## Effect of pressure on the shortest interatomic distance of Ta (bcc)

The target is a shortest interatomic distance of 2.851 Å for Ta (bcc), within 0.002 Å. To find the pressure that gives it, runs with PBEsol in the unnamed plane-wave code were made. For this search, the permitted settings are -2, -1, 0, 0.9, 2.1, 4.5, 9, 15, 22.5 and 30 GPa and no others.

The search begins at 0 GPa, which gives 2.842 Å. It is known that pressure usually brings the atoms closer together. As the current value is too low, the next setting is −1 GPa, and it gives 2.847 Å. The last two runs, joined by a straight line, point to about −1.80 GPa. Taking the nearest setting, −2 GPa, gives 2.852 Å. With this, the search is complete after three runs.